The aim is to find the pressure that gives MnMoN2 (P-6m2) a change in volume per atom of -1.72 %, to within 0.10 %. Runs with SevenNet-l3i5 in SevenNet 0.13.0 settle the question. Runs are available only at the following settings: 3, 6, 9 and 12 GPa.

The search starts at 9 GPa, which gives -2.55 %. That is too low. One run does not show which way to go, so a second run follows at 12 GPa. It gives -3.34 %. Drawing a straight line through the last two results puts the target near 5.8 GPa. The closest setting on offer is 6 GPa, and it gives -1.74 %. The result lies within the tolerance, and the search is finished.